The pressure at which the volume per atom of Fe2NiRu (P4/mmm) reaches 11.1 Å³ within 0.1 Å³ is sought. It is determined by PBE calculations with the unnamed plane-wave code. Runs are restricted to 0, 5, 10, 15 and 20 GPa, and no other settings can be used.

At 0 GPa, a value of 12.4 Å³ is obtained. It is known that pressure lowers the volume per atom. With the current value too high, 10 GPa was therefore chosen next, and 11.6 Å³ was obtained. Linear estimation from the last two runs gives about 16.2 GPa. The run is made at 15 GPa, the closest available, with the result 11.3 Å³. A linear estimate from the last two runs puts the target near 18.3 GPa. At 20 GPa, the closest setting available, 11.1 Å³ is obtained. Since the target is reached within the tolerance, the search is complete.